### Searching among crystals of space group P2/m for a target band gap

Out of 10 crystals of space group P2/m, we wanted the one whose band gap is 3.52 eV, give or take 0.08 eV. Each candidate was calculated in turn with HSE06, using VASP 6.6.1.

Here is the mean nearest-neighbour distance of each candidate, taken from earlier calculations:

| candidate | mean nearest-neighbour distance (Å) |
|---|---|
| Pb4TeSeS2 | 3.04 |
| ScAg2AsS4 | 2.62 |
| ScAg2SbS4 | 2.67 |
| HfCd4SiO8 | 2.03 |
| Pb3TeSe2 | 3.12 |
| YSc2InN4 | 2.28 |
| ScAg2BiS4 | 2.68 |
| Sc2CuAgO4 | 1.99 |
| BaSrPb4 | 3.19 |
| YScAlInN4 | 2.20 |

For crystals of space group P2/m, earlier results suggest a trend: the mean nearest-neighbour distance and the band gap tend to move in opposite directions, so those with a larger mean nearest-neighbour distance mostly have a smaller band gap. This guides which one to pick. I started with ScAg2BiS4, which gives 1.63 eV. The value is too low. Going to a smaller mean nearest-neighbour distance leads to Sc2CuAgO4 at 1.99 Å, which gives 3.47 eV. This is close enough to the target of 3.52 eV, so the search ends here, after two runs.